Finding the share of Cl replaced by Br that gives Mg4AsCl5 (P-62m) a chosen density

We want the share of Cl replaced by Br that brings the density of Mg4AsCl5 (P-62m) to 3.297 g/cm³. A deviation of up to 0.050 g/cm³ is accepted. The runs use PET-OMAD-S+D3(BJ), in UPET. Calculations can be run at 0, 60, 80 and 100 %, and at no other setting.

The first run is at 60 %. It gives 3.180 g/cm³. This falls short of the target. One result alone does not show the direction, so the next run is at 100 %. It returns 3.461 g/cm³. From the last two runs, a linear estimate gives roughly 77 %. The closest setting we can use is 80 %. There the value is 3.328 g/cm³. This is within the tolerance, so the search ends.

All of these runs are collected in the following table. They appear in the order they were carried out.

| share replaced (%) | density (g/cm³) |
|---|---|
| 60 | 3.180 |
| 100 | 3.461 |
| 80 | 3.328 |